Strain along [0001] under uniaxial stress as a control on the mean nearest-neighbour distance of ScAlO3 (R32)

The target is a mean nearest-neighbour distance of 1.948 Å for ScAlO3 (R32), within 0.001 Å. We calculate with PET-OMAD-S+D3(BJ) in UPET to locate the strain along [0001] under uniaxial stress that gives it. Runs are available at -2, -1, 0, +1 and +2 % and at no other setting.

The search begins at 0 %, which gives 1.945 Å.

The value so far is too low. Since stretching a crystal usually moves its atoms apart, the search moves to +2 %, which gives 1.951 Å.

From the last two runs, a linear estimate puts the target at about +1.0 %. The run at +1 %, the nearest available setting, returns 1.948 Å.

That meets the target of 1.948 Å within the tolerance, and the search stops after three runs.